Choice of pressure for a target Poisson's ratio of AlCo (CsCl type)

The Poisson's ratio of AlCo (CsCl type) should reach 0.249, within 0.001. The pressure needed for this is found by PET-OMAD-S calculations in UPET 0.3.1. Only the settings 0, 3, 6, 9 and 12 GPa are accessible to the calculations.

The run at 12 GPa comes first and gives 0.253. With the value of the first run too high at the extreme setting, the search can proceed in one direction only. It continues with 9 GPa, giving 0.249. The result meets the target of 0.249 within tolerance, so the search stops here, after two runs.